Target for this search: a density of 9.96 g/cm³, within 0.10 g/cm³, among 11 crystals of space group P4/mmm. Candidates are calculated in turn with PBE in VASP.

Each candidate comes with a known mean atomic mass, listed here.

```
candidate  mean atomic mass (u)
LaCuMo2O6                    49
KGdMo2O6                     48
SrTi2PbO6                    49
HfTi3N4                      47
AlNi6Ru                      60
Ni2Cu3                       62
NiCu6Pt                      79
TiIrSi2                      74
SrFe2SnO6                    41
HfVN2                        64
FeNi2Mo                      67
```

For crystals of space group P4/mmm, earlier results indicate that density is mostly higher where mean atomic mass is higher. The search uses this to pick candidates.

A first calculation on SrFe2SnO6 yields 6.04 g/cm³. The value lies below the target. A candidate with a higher mean atomic mass is needed. TiIrSi2, at 74 u, gives 8.86 g/cm³. Since the result is too low, NiCu6Pt is chosen next for its higher mean atomic mass of 79 u, and it gives 10.69 g/cm³. After three runs, the search has not found the wanted crystal. The results so far, together with the rule that guided the search, place its mean atomic mass between 74 u and 79 u, yet none of the untried candidates falls in that range. The closest result came from NiCu6Pt, with 10.69 g/cm³.